# Which biaxial strain in its plane gives Hf2Se3S (single layer) the wanted film height

At which biaxial strain in its plane does the film height of Hf2Se3S (single layer) reach 3.24 Å, within 0.01 Å? We answer this with CHGNet 0.3.0 calculations in the chgnet package. Only the settings 0, +1.5, +3 and +6 % are available for runs.

The first run, at +3 %, gives 3.13 Å. The result falls short of the target. A second run at 0 % is needed to see the trend, and it yields 3.26 Å. Since the runs at 0 % and +3 % bracket the target, we try +1.5 % in between and get 3.21 Å. Between the neighbouring settings 0 % and +1.5 % the result passes the target of 3.24 Å, yet neither falls within the tolerance. The closer one is 0 %, at 3.26 Å. By linear interpolation the target would be reached at about +0.6 %.